It is to be determined at which biaxial strain in the (0001) plane the maximum zone-centre phonon frequency without LO shift of GaN (wurtzite) is 683.4 cm⁻¹, with a tolerance of 1.0 cm⁻¹. PBEsol calculations in VASP are used for this. The runs are limited to -1.5, -0.75, 0, +0.75 and +1.5 %, and no other settings can be calculated.

A first run was made at +0.75 %, giving 670.9 cm⁻¹. This value is too low, and from a single run the direction of the correction cannot be told, so a second run was made at 0 %. It gave 677.1 cm⁻¹. A straight line through the last two runs reaches the target at about −0.76 %. The nearest available setting, −0.75 %, was run next and gave 684.0 cm⁻¹. The tolerance is met, so the search is ended here.